This search asks which of 13 films with (11-20) faces has an ionisation energy of 3.226 eV to within 0.200 eV. Candidates are calculated one by one with HSE06, using the unnamed plane-wave code. Earlier calculations give the band gap for every candidate, as listed here.

```
candidate           crystal structure    film  band gap (eV)
Zn2Cd3Te3S2(11-20)                R3m   6.4 Å            2.5
Mg3N2(11-20)                     R-3c   8.1 Å            1.3
ScInSe2(11-20)                    R3m   5.7 Å            1.6
SrTa2O6(11-20)                  P-31m  10.6 Å            5.9
BaNiF6(11-20)                    R-3m   3.7 Å            4.2
Hf2CN4(11-20)                   P-3m1   3.5 Å            2.7
Y2ZnNiO6(11-20)                   R-3   8.1 Å            2.0
In4AsP3(11-20)                   P3m1   4.2 Å            2.7
CoAs2O6(11-20)                  P-31m   9.6 Å            3.6
InHgPSe(11-20)                    R3m  10.5 Å            1.5
CdSnO3(11-20)                     R3c   5.5 Å            2.4
ZnInAsSe(11-20)                   R3m   8.3 Å            2.0
BaMg2As2(11-20)                 P-3m1  13.4 Å            1.9
```

Among films with (11-20) faces, a larger band gap has in earlier results mostly gone with a higher ionisation energy, and we use this to pick the next candidate.

We start with InHgPSe(11-20), which gives 5.760 eV.

Too high, so we pick a smaller band gap. For Mg3N2(11-20), with 1.3 eV, we get 3.278 eV.

This crystal meets the target of 3.226 eV, so the search stops after two runs.